Among 12 films with (110) faces that contain oxygen, I wanted one with an ionisation energy of 7.017 eV, to within 0.100 eV. The ionisation energy was calculated with PBEsol in the unnamed code for one candidate at a time.

From earlier calculations I have the band gap for every candidate:

```
candidate       crystal structure                    film  band gap (eV)
BSbO4(110)               I4_1/amd                   6.7 Å           1.47
MoSnO4(110)                I4_1md                   4.7 Å           2.82
Ca3CdO4(110)               P4/mmm                  11.9 Å           1.89
Ba4P2O(110)                  Cmce                   9.7 Å           1.01
ScTaO4(110)                  P2/c                   3.7 Å           3.65
ThSiO4(110)                     –  13 Å, O at the surface           4.30
Ti3Pb2O8(110)                C2/m                  10.6 Å           2.32
Mg3ZnO4(110)               P4/mmm                   4.2 Å           2.34
MgZn2CuO4(110)                  –  8 Å, Mg at the surface           0.53
Ba2YNbO6(110)               Fm-3m                  11.9 Å           2.65
Ca2Ge3O8(110)                C2/m                  15.4 Å           3.02
LaBiTe2O(110)              P4/nmm                   8.5 Å           0.36
```

For films with (110) faces that contain oxygen, earlier results point to a pattern: a larger band gap usually comes with a higher ionisation energy. That is what I went by here.

The search starts at Ca3CdO4(110), whose ionisation energy is 4.190 eV. Since the result is below the target, I picked ThSiO4(110), with a larger band gap of 4.30 eV. Its result is 7.079 eV. This crystal fits the target within the tolerance, and I stopped the search after two runs.